Finding the biaxial strain in the (001) plane at which Hf5Co4Ni (P4/mmm) reaches a target volume per atom

The aim was to find the biaxial strain in the (001) plane that brings the volume per atom of Hf5Co4Ni (P4/mmm) to 16.21 Å³, within a tolerance of 0.02 Å³, on the basis of PET-OMat-S calculations carried out in UPET 0.3.1. Runs can be carried out only at 0, +1, +2 and +3 %, with no intermediate settings.

We began at 0 %, which yields 15.77 Å³. It is known that stretching a crystal usually gives it more volume. As the value reached so far is too low, the search moves to the side this points to, where +1 % gives 15.93 Å³. The linear estimate based on the last two runs is about +2.8 %, and the closest setting that can be used, +3 %, gives 16.22 Å³. With this result inside the tolerance, the search stops, having taken three runs in total.